The aim is to find the biaxial strain in the (0001) plane at which the density of NaLiNb2O6 (R3) reaches 4.67 g/cm³, to within 0.02 g/cm³. Calculations with PBEsol in VASP 6.6.1 are used for this. No settings other than -3.6, -2.4, -1.2 and 0 % are available for calculation.

Starting at 0 % gives 4.57 g/cm³. So far the value is too low. It is known that stretching a crystal usually lowers its density. Accordingly, −1.2 % is tried next and gives 4.64 g/cm³. Not yet far enough, so the search continues to −2.4 %, which gives 4.72 g/cm³. Between −2.4 % and −1.2 % the result crosses 4.67 g/cm³, but no available setting gets close enough. The nearer of the two is −1.2 % (4.64 g/cm³). A straight-line estimate places the target at about −1.7 %.